The task here is to find the pressure at which Sc4S3O3 (P2/m) has a minimum direct gap of 0.762 eV, allowing 0.020 eV either way. The calculations use HSE06 in VASP. All structures come from an earlier relaxation with r2SCAN. I can only run the calculation at the following settings: 0, 4, 8 and 12 GPa.

I start with a run at 0 GPa and obtain 1.005 eV. My first run used a setting at the end of the range, and its value came out too high. Only settings on one side remain, so I try 8 GPa next, which gives 0.771 eV. The result is close enough to the target, so I end the search after two runs.